### Share of Ga replaced by In as a means of setting the band gap of AlGa3O6 (R3)

For AlGa3O6 (R3), we seek the share of Ga replaced by In that brings the band gap to 1.7 eV, allowing a deviation of 0.1 eV. The values come from VASP calculations with PBEsol. Calculations are available at 0, 33.3, 66.7 and 100 % and at no other settings.

A first calculation is made at 0 % and returns 3.3 eV.

The first run was placed at one end of the range of settings, and its result came out too high. Only settings on one side are left to try, so the search moves to 66.7 %, which gives 2.1 eV.

A straight line through the last two runs reaches the target at about 89 %. The nearest available setting is 100 %, which gives 1.7 eV.

This lies within the tolerance of the target, and the search ends after three runs.